Among 10 crystals that contain selenium, we want the one that reaches a band gap of 1.36 eV, within 0.09 eV. We compute the band gap with r2SCAN0 in VASP, one crystal after another. The table gives the mean atomic mass of each candidate, which we know from the start:

| candidate | structure | mean atomic mass (u) |
|---|---|---|
| CdSe | wurtzite | 96 |
| CdHg2Se3 | Cmc2_1 | 125 |
| Au2HgSiSe4 | I-42m | 117 |
| Li2HgSiSe4 | I-42m | 70 |
| In2CuAgSe4 | I-4 | 90 |
| TlCu2BSe4 | I-4 | 82 |
| ScRhSe | half-Heusler | 76 |
| CuBSe2 | I-42d | 58 |
| InCuSe2 | I-42d | 84 |
| Hg2SeS | P-4m2 | 128 |

Earlier results for crystals that contain selenium show that those with a higher mean atomic mass mostly have a smaller band gap. We use that to pick which candidate to try.

We begin with Hg2SeS and get 0.86 eV.

That is too low, so we pick a crystal with a lower mean atomic mass: CdHg2Se3, at 125 u, which gives 1.35 eV.

So this is the crystal we are looking for, and we stop after two runs.